**Finding the biaxial strain in the (100) plane that gives Mn2CoCuSb2 (P-4m2) a target density**

Calculations with PBEsol in VASP 6.6.1 are used to find at which biaxial strain in the (100) plane the density of Mn2CoCuSb2 (P-4m2) comes to 8.00 g/cm³, within 0.02 g/cm³. Only the settings -1.5, 0, +1.5 and +3 % can be used.

A first calculation at 0 % yields 7.85 g/cm³. The last result is too low, and stretching a crystal usually lowers its density. The next setting is -1.5 %. It yields 7.99 g/cm³. This is within the tolerance, so the search ends.